### Search over pressure for a chosen volume per atom of TiSiGe (P2)

The volume per atom of TiSiGe (P2) depends on the pressure, and PBE runs in VASP are used to find where it reaches 14.6 Å³, within 0.1 Å³. Only the settings 0, 4, 8 and 12 GPa are supported for runs.

The search starts at 0 GPa, where the result is 15.1 Å³.
The result is too high, and because pressure lowers the volume per atom, the search moves to 8 GPa. This run gives 14.3 Å³.
The last two runs define a straight line that meets the target at about 5.0 GPa. The nearest possible setting, 4 GPa, yields 14.7 Å³.
The target of 14.6 Å³ is met within the tolerance after three runs.